I had 10 crystals that contain rhodium and wanted one with a formation energy of -0.484 eV/atom, give or take 0.040 eV/atom. Using PW91 in VASP, I calculated the formation energy for one candidate after another.

For each candidate, the mean nearest-neighbour distance is known from earlier calculations. Here are the values.

| candidate | mean nearest-neighbour distance (Å) |
|---|---|
| Ni2AgRh (P3m1) | 2.54 |
| CoRh (CsCl type) | 2.57 |
| ZrRh3 (Cu3Au type) | 2.80 |
| CoRh (R-3m) | 2.61 |
| CrRh3 (Cu3Au type) | 2.68 |
| CoRh (P-3m1) | 2.54 |
| Al4NiRhRu2 (R-3m) | 2.55 |
| AgRhRu2 (P3m1) | 2.64 |
| TaAl2Rh (P4/mmm) | 2.78 |
| Co2AgRh (P3m1) | 2.52 |

To pick the next candidate, I leaned on a pattern seen in earlier results for crystals that contain rhodium: where the mean nearest-neighbour distance is larger, the formation energy is mostly lower.

The first candidate is Co2AgRh, and its formation energy comes out as 0.186 eV/atom. The value is too high, so the next candidate has a larger mean nearest-neighbour distance: CrRh3, at 2.68 Å, giving -0.109 eV/atom. That is too high, so next comes a crystal with a larger mean nearest-neighbour distance: TaAl2Rh, with 2.78 Å. It gives -0.468 eV/atom. That value is what I was looking for, so the search ends with this crystal.